# Which pressure gives MnGaPd2 (Heusler) the wanted maximum atomic spin moment

Using r2SCAN in VASP, I searched for the pressure at which MnGaPd2 (Heusler) has a maximum atomic spin moment of 3.97 μB, to within 0.01 μB. The available runs cover 0, 5, 10 and 20 GPa and nothing in between.

The first run, at 0 GPa, gives 4.10 μB.
My first run used a setting at one end of the available range, and the value came out too high. That left only the settings on one side. I ran 10 GPa next, and it gave 4.03 μB.
Drawing a straight line through the last two results puts the target at about 18.6 GPa. At 20 GPa, the nearest setting I can use, the result is 3.97 μB.
This lies close enough to the target of 3.97 μB, and I stopped after three runs.